At what shear strain between [1-100] and [11-20] does SnSe2 (CdI2 type) reach a mean nearest-neighbour distance of 2.703 Å, to within 0.001 Å? To find out, we run MACE-MPA-0+D3(BJ) calculations in MACE at several settings. You can choose from 0, +1.5, +3 and +4.5 %. Other settings cannot be run.

At 0 %, the first calculation comes out at 2.722 Å. With the first run at the end of the range already too high, every remaining candidate lies on one side. The workflow picks +3 % and obtains 2.703 Å. That is close enough to 2.703 Å, and the search ends after two runs.